**Identifying a crystal with a prescribed minimum direct gap among sheets that contain tellurium**

Calculations with rev-vdW-DF2 in VASP are used to find, among 13 sheets that contain tellurium, a crystal with a minimum direct gap of 0.88 eV, within 0.03 eV. The candidates are treated one at a time. Previous calculations have established the mean nearest-neighbour distance of each candidate. The table below presents these values.

```
candidate,form,mean nearest-neighbour distance (Å)
BiSbTe3,3 layers,3.081
Ga2InTeSe2,2 layers,2.556
Sb4Te4SeS,2 layers,2.913
WMoTe2Se2,3 layers,2.604
Sb4Te5Se,single layer,3.013
Sc2BiSbTe6,single layer,2.942
Sb4Te3Se3,2 layers,2.909
SnSb2Te2S2,single layer,2.885
InSbTe2Se,2 layers,2.949
In2Te5,2 layers,2.841
W3TeSe2S3,single layer,2.484
InSnSbTe4,single layer,3.036
GaSb3Te2SeS3,single layer,2.670
```

Earlier results for sheets that contain tellurium show that those with a larger mean nearest-neighbour distance mostly have a smaller minimum direct gap. This tendency guides the choice of candidates here. The first candidate is In2Te5, with a minimum direct gap of 1.07 eV. The result is above the target, which points to a crystal with a larger mean nearest-neighbour distance. For Sc2BiSbTe6, with a mean nearest-neighbour distance of 2.942 Å, the value obtained is 1.18 eV. With Sc2BiSbTe6, the result diverged from the target in spite of the rule of thumb, which suggests that more than the mean nearest-neighbour distance is involved. To lower the result, a candidate with a larger mean nearest-neighbour distance is selected, namely InSnSbTe4 (3.036 Å). It yields 0.68 eV. A straight line through the last two results places the target at a mean nearest-neighbour distance of about 2.998 Å. Of the remaining candidates, Sb4Te5Se comes nearest, with 3.013 Å, and it gives 0.87 eV. This crystal is therefore the one that was sought, and the search ends after four runs.